The search covers 9 gold-doped crystals that contain silicon and seeks a substitution energy of 1.9 eV, within 0.1 eV. The substitution energy of each candidate is calculated separately with PBE in the unnamed code. The following table reports the change in volume per atom of each candidate from earlier calculations.

| candidate | crystal structure | defect | change in volume (%) |
|---|---|---|---|
| ZrTi2PdSi4 | Pm | Au-doped, cell of 32 atoms | 0.9 |
| Co4NiSi10 | C2/m | Au-doped, cell of 30 atoms | 3.4 |
| NiPdSi2 | P2_1/m | Au-doped, cell of 32 atoms | 0.9 |
| Ni5Pt3Si8 | Pm | Au-doped, cell of 32 atoms | 2.3 |
| Ni2PdPtSi4 | Pm | Au-doped, cell of 32 atoms | 0.8 |
| Co3Ni2Si10 | C2/m | Au-doped, cell of 30 atoms | 3.5 |
| PdPt5Si3 | C2 | Au-doped, cell of 36 atoms | 0.7 |
| SrAl2GaSi | P-3m1 | Au-doped, cell of 40 atoms | 0.1 |
| MgHfSi2O7 | C2 | Au-doped, cell of 44 atoms | 2.1 |

For gold-doped crystals that contain silicon, earlier results indicate that the change in volume per atom and the substitution energy mostly rise together: a larger change in volume per atom tends to accompany a higher substitution energy. The choice of candidates follows this. The calculation for Au-doped SrAl2GaSi, taken first, yields -0.7 eV. This result is too low, so the next candidate has a larger change in volume per atom: Au-doped MgHfSi2O7, with 2.1 %. It gives 7.1 eV. From a linear estimate, the target corresponds to a change in volume per atom of about 0.8 %. The search continues with Au-doped Ni2PdPtSi4, whose change in volume per atom of 0.8 % is nearest, and obtains 1.9 eV. This crystal matches the target 1.9 eV, so the search stops here after three runs.